### The band gap of Na3PS4 (P-42_1c) as a function of pressure

We look for the pressure that brings the band gap of Na3PS4 (P-42_1c) to 3.178 eV, to within 0.010 eV, calculating with TASK in GPAW 26.7.0. The geometries were not relaxed in this step, but earlier with LDA. Calculations were possible only at 0, 1.5, 3 and 6 GPa.

We start at 0 GPa, which gives 3.272 eV.

Because the starting setting was already at the edge of the range, a result that is too high leaves the search with only one direction to move in. Trying 1.5 GPa next gives 3.180 eV.

With this result inside the tolerance, we can stop the search.